The aim is to find, among 10 crystals that contain germanium, one with a Young's modulus of 171.5 GPa, to within 7.0 GPa. Candidates are calculated one after another with WC, using GPAW. The table below collects the volume per atom for every candidate, as found in earlier calculations.

| candidate | structure | volume per atom (Å³) |
|---|---|---|
| Mg2Ge | antifluorite | 21.578 |
| SrGe2PbO6 | Fm-3m | 11.244 |
| GeSn | zinc blende | 28.561 |
| Si3Ge2C3 | Fmm2 | 13.230 |
| TaGe | rock salt | 17.697 |
| HfNiGe | half-Heusler | 16.290 |
| BaGe2PbO6 | Fm-3m | 11.725 |
| Si2GeSn | P-4m2 | 24.103 |
| Si3Ge | P-4m2 | 20.738 |
| SiGe | zinc blende | 21.436 |

Among crystals that contain germanium, a larger volume per atom has mostly gone with a lower Young's modulus in earlier results. The search uses this to pick candidates.

1. The first candidate is Si3Ge2C3, with a Young's modulus of 280.8 GPa.
2. The result is too high. We move to a crystal with a larger volume per atom, Si3Ge (20.738 Å³), which gives 144.3 GPa.
3. Through the last two results a straight line suggests a volume per atom near 19.242 Å³. TaGe, at 17.697 Å³, is the nearest of the remaining candidates and gives 172.0 GPa.

So this crystal meets the target 171.5 GPa, and no further candidates need to be checked.